# Selecting a crystal with a target work function from films that contain germanium

To identify a crystal with a work function of 4.47 eV (tolerance 0.04 eV) among 14 films that contain germanium, r2SCAN calculations were run in the unnamed code for one candidate at a time.

Previously calculated values of the mean nearest-neighbour distance for the candidates are summarised below.

| candidate | crystal structure | film | mean nearest-neighbour distance (Å) |
|---|---|---|---|
| TiPdGe(10-10) | P-62m | 18.9 Å | 2.55 |
| Ni2SiGe(001) | P2_1 | 9.2 Å | 2.29 |
| Cu2GeSe3(010) | Cc | 6.0 Å | 2.37 |
| Y2NiCuGe(100) | – | 8 Å, Cu at the surface | 2.59 |
| Hf3CoPd2Ge3(010) | Amm2 | 11.8 Å | 2.57 |
| WGe(001) | P2_13 | 5.0 Å | 2.54 |
| NiGe(001) | Pnma | 5.7 Å | 2.32 |
| Ti4PtSi2Ge(010) | – | 7 Å, Pt at the surface | 2.55 |
| CoIrSiGe(100) | P2_1 | 18.4 Å | 2.32 |
| HfNiGe(110) | half-Heusler | 10.2 Å | 2.46 |
| TiGe2(100) | Fddd | 11.2 Å | 2.54 |
| ThGe2(100) | Cmmm | 8.0 Å | 2.73 |
| TiSiGe(110) | Fdd2 | 10.6 Å | 2.55 |
| Si3Ge2SnC2(11-20) | P3m1 | 5.4 Å | 2.06 |

Earlier results for films that contain germanium had shown a tendency for those with a larger mean nearest-neighbour distance to have a smaller work function, and the search made use of this.

A first calculation for TiSiGe(110) yielded a work function of 4.29 eV.

The next candidate, HfNiGe(110), was chosen for its smaller mean nearest-neighbour distance of 2.46 Å, because the previous value was too low. It gave 4.16 eV.

With HfNiGe(110), the value departed from the target, contrary to the guide. Since the mean nearest-neighbour distance was evidently not the only influence, more candidates were tried. As the last result was too low, the search moved to a smaller mean nearest-neighbour distance and took NiGe(001) (2.32 Å), giving 4.50 eV.

This crystal was therefore the one sought, and the search ended.